Finding the biaxial strain in the (001) plane that gives MnIr (C2/m) a chosen volume per atom

Our task concerns MnIr (C2/m). We look for the biaxial strain in the (001) plane at which its volume per atom is 12.854 Å³, within 0.030 Å³. The calculations use PBEsol and run in VASP 6.6.1. Keep in mind that only a few settings are available. They are -1.5, -0.75, 0, +0.75 and +1.5 %.

Let us start with +1.5 %. The result is 13.322 Å³. The current value is too high. Here the physics helps, since stretching a crystal usually gives it more volume. The next setting is therefore 0 %. It gives 13.015 Å³. A linear estimate from the last two runs points to about −0.79 %. We cannot use that exact value. The closest setting is −0.75 %, and it gives 12.857 Å³. This result is within the tolerance. No more runs are needed.